For Mg2ZnCdO4 (C2/m) I look for the biaxial strain in the (100) plane at which the strain normal to the plane comes to 1.595 %, within 0.200 %, using PBEsol calculations in the unnamed plane-wave code. I can only run the calculation at -2, -1, +1 and +2 %, so I will restrict the search to these settings.

I begin at -1 %, which gives 0.796 %. I have a value that is too low. Because a crystal that is stretched in a plane usually gets thinner across it, the next setting to try is -2 %, and it yields 1.614 %. This is close enough to the target of 1.595 %, and the search ends after two runs.